Band gap of MgZn3O4 (Cm) as a function of biaxial strain in the (001) plane

Task: find the biaxial strain in the (001) plane at which the band gap of MgZn3O4 (Cm) reaches 1.33 eV, within 0.02 eV. Calculations with PW91 in SIESTA. Runs are available only at 0, +1.5, +3 and +4.5 %.

The first calculation, at 0 %, gives 1.43 eV.
Result of the first run is above the target. That run already sat at the limit of the range, so the search can only move one way. +3 % gives 1.22 eV.
Estimate by straight line: +1.4 %. Next run at +1.5 %: 1.32 eV.
The result is close enough to 1.33 eV. Search ends.